The question was at which share of P replaced by As the lattice parameter a of AlIn3SbP3 (Amm2) would reach 4.373 Å, within 0.006 Å, and we answered it with PBE calculations in GPAW 26.7.0. Only the settings 0, 33.3, 66.7, 83.3 and 100 % are admissible for the calculations.

To begin with we ran at 66.7 %, and the result was 4.332 Å. The value so far was too low. One point could not tell us the direction, so a second run at 33.3 % was needed, and it gave 4.295 Å. That step went the wrong way, so we crossed to the other side and ran at 83.3 %. It gave 4.353 Å.

That step went the right way but not far enough, so we went further, to 100 %. It gave 4.375 Å. So 100 % did it, with 4.375 Å. Interpolated between the runs, the exact value of 4.373 Å sat at about 98.5 %.